To find the strain along [0001] under uniaxial stress at which InAlN2 (P3m1) has a minimum direct gap of 2.331 eV (within 0.020 eV), I ran a series of GLLB-SC calculations with GPAW. Before these calculations, all structures had been relaxed with PBEsol. Runs are only possible at -4.5, -3, -1.5 and 0 %, so the answer has to come from one of those settings.

At 0 %, the first result is 2.047 eV. The first run used the setting at the very end of the range, and its result was too low, so the search continued with the settings on the only side left, beginning with -3 %. It gave 2.326 eV. That falls within the tolerance, so no further runs are needed.